### Finding the biaxial strain in the (001) plane at which FeCoNiPt (Pmmm) reaches a target mean nearest-neighbour distance

Calculations with PBE in VASP were used to determine the biaxial strain in the (001) plane at which FeCoNiPt (Pmmm) attains a mean nearest-neighbour distance of 2.6019 Å, within 0.0040 Å. Only the settings -1.6, -0.8, 0, +0.8 and +1.6 % are accessible in the present set of runs.

At 0 %, the initial calculation yields 2.5796 Å.

At this stage the result was too low. It is known that stretching a crystal usually moves its atoms apart, so +1.6 % was chosen next, giving 2.6098 Å.

With the target bracketed by 0 % and +1.6 %, a run at the intermediate setting +0.8 % yields 2.6002 Å.

Since this result is within the tolerance, no further runs were needed. In total, the search took three runs.